**Which pressure brings MoP (WC type) to the wanted density?**

Our target is a density of 7.540 g/cm³ for MoP (WC type), within 0.007 g/cm³. We vary the pressure and calculate each setting with PBEsol in GPAW. We restrict the search to 0, 1.5, 3 and 4.5 GPa, since the setup allows runs at these settings only.

The first run, at 0 GPa, gives 7.441 g/cm³. The last run leaves the value too low. It is known that pressure raises the density. Accordingly, the next run takes 3 GPa, giving 7.536 g/cm³. This falls within the tolerance, which completes the search in two runs.